Which of the 8 crystals of space group Cmcm that contain oxygen reaches a formation energy of -0.7739 eV/atom, within 0.1000 eV/atom, follows from calculations with PBEsol in SIESTA 5.4.2, run for one candidate at a time.

Each candidate already has a calculated volume per atom from earlier work, listed here:

| candidate | volume per atom (Å³) |
|---|---|
| MgNb2O5 | 12.426 |
| Na2SnO3 | 15.107 |
| SrO2 | 17.018 |
| Al2SnO5 | 11.264 |
| MgHf2O5 | 13.213 |
| AgAuO2 | 14.479 |
| MgTi2O5 | 11.412 |
| MgZr2O5 | 13.511 |

Earlier results for crystals of space group Cmcm that contain oxygen show that those with a larger volume per atom mostly have a higher formation energy. This guides the choice of candidates.

Starting with AgAuO2, the search obtains 0.0295 eV/atom. Too high. A candidate with a smaller volume per atom follows, namely MgHf2O5 at 13.213 Å³, and yields -3.4492 eV/atom. By a linear estimate, the target corresponds to a volume per atom of about 14.187 Å³. Of the candidates left, MgZr2O5 with 13.511 Å³ comes closest and returns -3.3675 eV/atom. After three runs, the search stops with no crystal found. The results and the guiding rule give the wanted crystal a volume per atom between 13.511 Å³ and 14.479 Å³, yet none of the untried candidates lies there. AgAuO2 comes closest, with 0.0295 eV/atom.